Search among point defects in crystals that contain aluminium for a target maximum gap near the Fermi level

Which of 11 point defects in crystals that contain aluminium has a maximum gap near the Fermi level of 3.9 eV, within 0.1 eV? The maximum gap near the Fermi level is calculated with HSE06 in the unnamed plane-wave code, one candidate at a time.

Earlier calculations provide the distance to the site's neighbours for all candidates, as shown here.

<table>
<tr><th>candidate</th><th>crystal structure</th><th>defect</th><th>mean distance to neighbours (Å)</th></tr>
<tr><td>Al4C3</td><td>R-3m</td><td>Tl-doped, cell of 49 atoms</td><td>2.081</td></tr>
<tr><td>AlN</td><td>wurtzite</td><td>Ni-doped, cell of 72 atoms</td><td>1.932</td></tr>
<tr><td>AlBiO3</td><td>R3c</td><td>12.5% Sb</td><td>2.377</td></tr>
<tr><td>AlCuO2</td><td>P6_3/mmc</td><td>Se-doped, cell of 32 atoms</td><td>2.103</td></tr>
<tr><td>NbAlO4</td><td>C2/m</td><td>P-doped, cell of 48 atoms</td><td>2.271</td></tr>
<tr><td>SrAl4O7</td><td>C2/c</td><td>P-doped, cell of 24 atoms</td><td>2.415</td></tr>
<tr><td>AlAgTe2</td><td>I-42d</td><td>Cd-doped, cell of 32 atoms</td><td>2.806</td></tr>
<tr><td>AlSiP3</td><td>Pnma</td><td>Sb-doped, cell of 40 atoms</td><td>2.515</td></tr>
<tr><td>Sr2NbAlO6</td><td>Fm-3m</td><td>S-doped, cell of 40 atoms</td><td>2.266</td></tr>
<tr><td>Al4In3As7</td><td>R3m</td><td>P-doped, cell of 42 atoms</td><td>2.433</td></tr>
<tr><td>YAl3B4O12</td><td>R32</td><td>In-doped, cell of 40 atoms</td><td>1.952</td></tr>
</table>

The candidates are point defects in crystals that contain aluminium. Earlier results for point defects in crystals that contain aluminium indicate that a larger distance to the site's neighbours mostly comes with a smaller maximum gap near the Fermi level, and this guides which candidate is tried. Sb-doped AlSiP3 comes first and gives 0.7 eV. This is too low, so a crystal with a smaller distance to the site's neighbours is next: In-doped YAl3B4O12, with 1.952 Å. It gives 6.3 eV. The last two results, joined by a straight line, point to a distance to the site's neighbours of about 2.193 Å. Of the remaining crystals, S-doped Sr2NbAlO6 (2.266 Å) is nearest, with 4.0 eV. The value lies within the tolerance, so this crystal is the answer to the search.